From 16 crystals of space group R3m, a crystal with a mean nearest-neighbour distance of 2.126 Å, within 0.020 Å, is to be found. Candidates are calculated singly with SevenNet-0 in SevenNet 0.13.0. Each candidate is listed below together with its known mean atomic mass.

| candidate | mean atomic mass (u) |
|---|---|
| MgSnAs2 | 73.2 |
| Li2Zn2PN | 31.6 |
| Sr2ClF3 | 44.6 |
| GaIn3Sb2P2 | 90.0 |
| KNaNb2O6 | 34.4 |
| Si2GeC | 35.2 |
| Si7Ge | 33.7 |
| K5AuCS | 54.6 |
| ZrCrCN | 42.3 |
| Mg4TeSeS2 | 46.0 |
| Li2V3MnO8 | 25.0 |
| ZrSn3TeS7 | 66.6 |
| Si3Ge2Sn2C3 | 50.3 |
| Ga3InP4 | 56.0 |
| ZrTiW3C5 | 75.1 |
| Zn3GeO4 | 41.6 |

For crystals of space group R3m, earlier calculations indicate that the mean nearest-neighbour distance is mostly larger where the mean atomic mass is higher. Candidates are selected with this in mind. The first candidate is GaIn3Sb2P2, with a mean nearest-neighbour distance of 2.599 Å. Since the value is too high, Ga3InP4 is calculated next for its lower mean atomic mass of 56.0 u. The result is 2.401 Å. This is too high, so a crystal with a lower mean atomic mass is taken next: Si2GeC, with 35.2 u. It gives 2.024 Å. From a straight line through the two latest results, a mean atomic mass of about 40.8 u is expected. Of the remaining crystals, Zn3GeO4 (41.6 u) is nearest, giving 2.011 Å. Contrary to the rule of thumb, Zn3GeO4 lies further from the target, which shows that the mean atomic mass alone does not decide. The search goes on. Since the value is too low, Si3Ge2Sn2C3 is calculated next for its higher mean atomic mass of 50.3 u. The result is 2.130 Å. The search among the crystals ends here, since this one fulfils the condition.